## Matching a set Fermi velocity for MnCo3 (P4/mmm) by varying the biaxial strain in the (001) plane

This entry records a search for the biaxial strain in the (001) plane that brings the Fermi velocity of MnCo3 (P4/mmm) to 2.013 ×10⁵ m/s, with a tolerance of 0.020 ×10⁵ m/s. Each run uses PBE in VASP 6.6.1. Calculations are available only at -2, -1, 0, +1 and +2 %.

The search begins at +1 %, which gives 2.103 ×10⁵ m/s. Too high, but with only one point the direction is unclear. A second run at +2 % gives 2.007 ×10⁵ m/s. This lies within the tolerance, so the search ends here.